This report tracks a search: we vary the pressure for Na3ScAs2 (Cmmm) until its volume per atom reaches 26.0 Å³ within 0.3 Å³, calculating with PBEsol in the unnamed code. At present the workflow accepts just the settings 0, 2, 4 and 8 GPa.

The first result is 29.2 Å³, at 0 GPa. The current value is too high, and pressure lowers the volume per atom. The next run therefore uses 2 GPa and returns 27.3 Å³. A straight line through the last two runs reaches the target at about 3.4 GPa. The nearest available setting is 4 GPa, and it gives 25.9 Å³. This is within the tolerance, so the search ends.